**Sifting through crystals that contain nitrogen in pursuit of a given band gap**

Here the search runs over 13 crystals that contain nitrogen: the aim is a band gap of 4.381 eV, within 0.100 eV, and each candidate is calculated on its own with TASK in VASP 6.6.1. Before any of these values were calculated, the structures were relaxed using HSE06.

What we do know beforehand is the mean atomic mass of every candidate, as follows.

```
candidate          mean atomic mass (u)
InAlN2 (Pna2_1)                    42.5
YScAlInN4 (P2/m)                   41.5
Si5SnN8 (Pm)                       26.5
Hf3Si3N8 (C2)                      52.3
SiGe5N8 (Pm)                       35.9
BN (zinc blende)                   12.4
AlGaIn2N4 (Cmmm)                   47.8
MgAlNO (Pmc2_1)                    20.3
Si3Ge3N8 (C2)                      29.6
ScAlIn2N4 (Cmmm)                   44.7
Ba3ZnN2O (P4/mmm)                  74.5
AlCdNO (Pmc2_1)                    42.3
Si3Sn3N8 (C2)                      39.5
```

The choice is guided by what earlier results show for crystals that contain nitrogen: those with a higher mean atomic mass mostly have a smaller band gap.

Beginning with Ba3ZnN2O, we obtain a band gap of 1.314 eV. Too low, so we turn to a lower mean atomic mass, choosing Si3Sn3N8 (39.5 u), which gives 2.492 eV. Since the value is below the target, a crystal with a lower mean atomic mass comes next. MgAlNO, whose mean atomic mass is 20.3 u, yields 4.725 eV. A straight line through the last two results puts the target at a mean atomic mass of about 23.3 u. The nearest of the remaining candidates is Si5SnN8, at 26.5 u, and it gives 4.438 eV. This is the crystal being sought, so the search ends here.